At which pressure does the lattice parameter a of InBN2 (R3m) come to 3.0316 Å, within 0.0030 Å? Calculations with PET-OMat-S in UPET are used to answer this. Results can be obtained for 0, 2, 4 and 8 GPa, and for no setting in between or beyond.

The search begins at 4 GPa, which gives 3.0590 Å. The next run uses 8 GPa and gives 3.0298 Å. It was chosen because the value so far is too high and pressure usually shortens the lattice parameters. This meets the target within the tolerance. The search ends after two runs. Interpolated between the runs, the setting for exactly 3.0316 Å is about 7.75 GPa.